## Crystals of two elements: looking for a given minimum direct gap

This search goes through 8 crystals of two elements to find one with a minimum direct gap of 4.5 eV within 0.1 eV. Candidates are calculated one by one using revPBE in GPAW 26.7.0. The crystal structures had been relaxed with rev-vdW-DF2 before these calculations.

The table below lists the mean atomic mass of each candidate, which is already known.

| candidate | mean atomic mass (u) |
|---|---|
| GaN (P6_3/mmc) | 42 |
| GeS (Pnma) | 52 |
| GeSe (Pnma) | 76 |
| MoTe2 (P6_3/mmc) | 117 |
| BN (P-6m2) | 12 |
| BN (Fmm2) | 12 |
| AlN (P6_3/mmc) | 20 |
| WSe2 (R3m) | 114 |

Among crystals of two elements, a higher mean atomic mass mostly goes with a smaller minimum direct gap, according to earlier results. That helps us decide which candidate to try. The first candidate is GeSe, and its minimum direct gap comes out as 0.9 eV. We are below the target. The next crystal, BN (P-6m2), has a lower mean atomic mass (12 u) and gives 4.5 eV. Its value is close enough to 4.5 eV, which makes it the crystal we wanted. The search took two runs.